Selecting one of the crystals of space group P3m1 by its elastic constant C11

With PBE+D3(BJ) in the unnamed code, 13 crystals of space group P3m1 are calculated one at a time until an elastic constant C11 within 2.00 GPa of 93.24 GPa is found.

The candidates and their volume per atom, as obtained in earlier calculations, are set out below.

\begin{tabular}{lr}
\hline
candidate & volume per atom (Å³) \\
\hline
Ga3InSeS3 & 23.4 \\
NbSnSe2S2 & 22.0 \\
HfTeSe & 26.6 \\
Ge2SeS3 & 20.1 \\
Ti2Te3Se & 24.9 \\
ZrHf2Se5S & 23.9 \\
Re2SeS3 & 17.4 \\
Sc2TeSe & 23.9 \\
TiSn3Se4S4 & 23.0 \\
Re2TeSe2S & 19.6 \\
Al3Ga5Se8 & 24.5 \\
Al4Se3S & 23.8 \\
HfSnSe2S2 & 23.7 \\
\hline
\end{tabular}

Earlier work on crystals of space group P3m1 shows that a larger volume per atom is mostly found together with a lower elastic constant C11, and this is used to direct the search.

1. First to be calculated is Ti2Te3Se, with 70.72 GPa.
2. This is too low, so a crystal with a smaller volume per atom is taken next: NbSnSe2S2, with 22.0 Å³. It gives 129.47 GPa.
3. Joining the two latest results by a straight line places the target near a volume per atom of 23.8 Å³. Al4Se3S, with 23.8 Å³, is the nearest remaining candidate and yields 96.76 GPa.
4. Since the value lies above the target, Al3Ga5Se8 is chosen for its larger volume per atom of 24.5 Å³. Its result is 93.36 GPa.

The crystal sought has thus been found, and the search is complete.